Among 15 crystals of space group Fm-3m that contain fluorine, one with a shear modulus of 26.92 GPa, within 2.00 GPa, was to be found. Candidates were calculated one at a time with PET-MAD-S 1.6 in UPET 0.3.1.

Earlier calculations have already provided the volume per atom of every candidate. These values are listed here:

| candidate | volume per atom (Å³) |
|---|---|
| Mg2CuAuF6 | 11.82 |
| SrGeF6 | 18.66 |
| CaSiF6 | 15.26 |
| K2MgZnF6 | 12.88 |
| Cs2SnF6 | 21.29 |
| RbKCd2F6 | 16.95 |
| CsKMg2F6 | 13.76 |
| Cs2SeBrF6 | 22.63 |
| Cs2MgZnF6 | 14.85 |
| K2CaMgF6 | 14.66 |
| Cs2CdHgF6 | 18.58 |
| Cs2SrPbF6 | 22.07 |
| Cs2SBrF6 | 21.85 |
| Cs2CdPbF6 | 20.01 |
| LuYF6 | 19.85 |

Earlier results for crystals of space group Fm-3m that contain fluorine show that those with a larger volume per atom mostly have a lower shear modulus, and this was used to guide the choice of candidates.

A value of 31.83 GPa was obtained for K2CaMgF6, the first candidate.

The result exceeded the target, and RbKCd2F6, whose volume per atom was 16.95 Å³, was chosen for its larger volume per atom. It gave 25.98 GPa.

This lies within the tolerance, and the search was stopped after two runs, with this crystal as the result.